The task is to find which of 9 crystals that contain antimony has a band gap of 0.41 eV, within 0.02 eV. The band gap is calculated for one candidate at a time with PBEsol in GPAW 26.7.0. Structural relaxation was carried out separately, with PBE+D3(BJ), before the present calculations. For all candidates, the mean atomic mass is available in advance. The values are as follows.

| candidate | mean atomic mass (u) |
|---|---|
| ScSbTe2S (R3m) | 90.8 |
| TaSbAs2I2 (P-6m2) | 117.7 |
| In2SbBr (Cm) | 107.8 |
| BiSbSe3 (R3m) | 113.5 |
| Ga2SbBr (Cm) | 85.3 |
| BiSbS3 (R3m) | 85.4 |
| InB5Sb3N3 (C2) | 48.0 |
| BiSbTeSe2 (R3m) | 123.3 |
| PtSb2 (I4/mmm) | 146.2 |

Earlier results for crystals that contain antimony show that those with a higher mean atomic mass mostly have a smaller band gap. This trend guides the choice of candidates here.

The first calculation, for In2SbBr, yielded 0.34 eV. As the value is too low, the search moved to a lower mean atomic mass, choosing ScSbTe2S (90.8 u). The calculation gave 0.00 eV. For ScSbTe2S, the result moved in the wrong direction. This shows that the mean atomic mass is not all that matters. The search continues with the remaining candidates. As the value is too low, the search moved to a lower mean atomic mass, choosing InB5Sb3N3 (48.0 u). The calculation gave 0.41 eV. This identifies the crystal in question, and no further candidates were examined.